### Finding the share of Sc replaced by Al that gives Sc3InO6 (R3) a chosen mean nearest-neighbour distance

At what share of Sc replaced by Al does Sc3InO6 (R3) reach a mean nearest-neighbour distance of 1.944 Å, to within 0.009 Å? Calculations with SevenNet-l3i5 in SevenNet 0.13.0 answer this. We can run calculations at 0, 33.3, 66.7 and 100 % and at no other settings.

Starting at 0 %, the result is 2.088 Å. The first setting tried sits at the edge of the range, and the result was too high. Only settings on one side are left to try. 33.3 % comes next and yields 1.995 Å.

A straight line through the last two runs reaches the target at about 52 %. The nearest available setting is 66.7 %, which gives 1.940 Å. The result lies within the tolerance, which ends the search after three runs.